The question was which of 11 crystals of space group Im-3m had a formation energy of -0.06 eV/atom, within 0.01 eV/atom. The formation energy was calculated for one candidate at a time with optB86b-vdW in VASP 6.6.1. The candidates are listed below with their known mean atomic mass.

| candidate | mean atomic mass (u) |
|---|---|
| Sc4Al3Ru | 45.2 |
| Ta4Al3Ru | 113.2 |
| GaNi4Ge3 | 65.3 |
| InNi4Ge3 | 70.9 |
| TiNi4Ge3 | 62.6 |
| AlNi4Ge3 | 60.0 |
| Ta3W5 | 182.8 |
| MnNi4Ge3 | 63.4 |
| Nb3W5 | 149.7 |
| Ti3W5 | 132.9 |
| V3W5 | 134.0 |

Among crystals of space group Im-3m, a higher mean atomic mass had mostly gone with a higher formation energy in earlier results. The choice was guided by this.

The first candidate was MnNi4Ge3, whose formation energy came out as -0.14 eV/atom.

Since the value fell short of the target, the next candidate was InNi4Ge3, with a higher mean atomic mass of 70.9 u. Its result was -0.05 eV/atom.

This crystal matched the target of -0.06 eV/atom, and the search was ended after two runs.